Finding the pressure at which TaVSe5 (I4mm) reaches a target lattice parameter c

Here the pressure is varied until the lattice parameter c of TaVSe5 (I4mm) comes to 11.286 Å, allowing 0.020 Å either way. Each run is a PET-MAD-S 1.6 calculation in UPET. Only the following settings can be run: 0, 0.5, 1, 1.5 and 2 GPa.

At 0 GPa the result is 11.550 Å. The value so far is too high. Since pressure usually shortens the lattice parameters, the next setting to try is 0.5 GPa, which gives 11.386 Å. From a straight line through the two most recent results, the target should be at about 0.80 GPa. The run at 1 GPa, as close as possible to that, gives 11.294 Å. That falls within the tolerance around the target, which ends the search.